**Biaxial strain in the (010) plane as a control parameter for the volume per atom of Li2PNO2 (Cmc2_1)**

For Li2PNO2 (Cmc2_1), we look for the biaxial strain in the (010) plane that gives a volume per atom of 9.556 Å³, accepting a deviation of 0.020 Å³. The runs are done with SIESTA 5.4.2 at the revPBE+D3(BJ) level. No settings other than 0, +1, +2 and +3 % can be used for a run.

Run 1 is made at +2 %. Result: 9.680 Å³. Known from physics: stretching a crystal usually gives it more volume. With the current value too high, the search moves to 0 % and obtains 9.410 Å³. The last two runs, joined by a straight line, point to roughly +1.1 %. At +1 %, the nearest setting available, the result is 9.544 Å³. That is close enough to the target, and no further run is needed.